A search over the pressure for a wanted lattice parameter a of GeTeO4 (Cmmm)

At which pressure does the lattice parameter a of GeTeO4 (Cmmm) reach 6.7817 Å, within 0.0100 Å? This is answered by calculations with PBE in CP2K. Within this protocol, a run can be made at each of 0, 5, 10, 15 and 20 GPa, and at no setting outside this list.

A first calculation at 0 GPa returns 6.8461 Å. The value so far is too high. Since pressure usually shortens the lattice parameters, the next run moves to 5 GPa, which gives 6.7778 Å. This value satisfies the tolerance, so the protocol stops at this point. For reference, interpolating between the runs gives about 4.71 GPa as the setting for exactly 6.7817 Å.